**Screening crystals that contain copper by Young's modulus**

We searched 9 crystals that contain copper for a Young's modulus of 47.26 GPa within 3.00 GPa, running PET-MAD-S 1.6+D3(BJ) in UPET 0.3.1 on one candidate at a time. Values of volume per atom for all candidates were already available from earlier calculations:

| candidate | structure | volume per atom (Å³) |
|---|---|---|
| Cd2CuAg3Ge2Te8 | C2 | 30.8 |
| BeCu2SiSeS3 | Cm | 17.0 |
| CuBiPCl | P3m1 | 25.5 |
| Al2Cu2TeSeS2 | P1 | 20.8 |
| GaCuW2O8 | P2 | 10.6 |
| CuAgF4 | P2_1/c | 12.5 |
| GaCuTeS | R3m | 22.4 |
| ZnBeGaCuS4 | I-4 | 17.4 |
| Cu2HgSiS4 | I-42m | 18.9 |

In earlier results for crystals that contain copper, the Young's modulus was mostly lower when the volume per atom was larger. The candidates were chosen with this in mind.

The Young's modulus of GaCuW2O8, the first candidate, was 139.11 GPa. To bring the value down, we picked CuBiPCl, with a larger volume per atom of 25.5 Å³, and obtained 41.12 GPa. From a straight line through the two latest results, the target lay near a volume per atom of 24.6 Å³. We took GaCuTeS, at 22.4 Å³, and obtained 72.61 GPa. The results from three runs and the search rule narrowed the volume per atom of the wanted crystal to between 22.4 Å³ and 25.5 Å³. No untried candidate fell inside those bounds, so the search ended without a find. The closest value obtained was 41.12 GPa, for CuBiPCl.